Finding the share of Sn replaced by Pb that gives SiGeSn (Cm) a chosen Poisson's ratio

For SiGeSn (Cm), what share of Sn replaced by Pb gives a Poisson's ratio of 0.3262 within 0.0005? Calculations with MACE-MPA-0, done in MACE, will tell us. Runs were not possible at arbitrary settings. We could use 25, 50, 75 and 100 % and no others.

To start, we try 25 %, which gives 0.3251. With the starting setting at one extreme and its result too low, the remaining options all lay in one direction. Following that direction, 75 % was run next and gave 0.3322. Since the target falls between what we got at 25 % and at 75 %, the next run is at 50 %, in between. The result is 0.3263. This result meets the target within the tolerance, so we stopped the search at this point.